Setting the minimum direct gap of ScInB2O6 (R-3) by strain along [1-100] under uniaxial stress

Task: find the strain along [1-100] under uniaxial stress at which the minimum direct gap of ScInB2O6 (R-3) reaches 4.299 eV, within 0.010 eV. Calculations use PBEsol in Quantum ESPRESSO. The calculations cover -2.4, -1.2, 0, +1.2 and +2.4 %. No other settings are available.

First run, at 0 %: 4.368 eV. That is too high. One run does not show which way to go, so a second run is made at +1.2 %. It gives 4.300 eV. That meets the target. +1.2 % gives 4.300 eV. The search took two runs.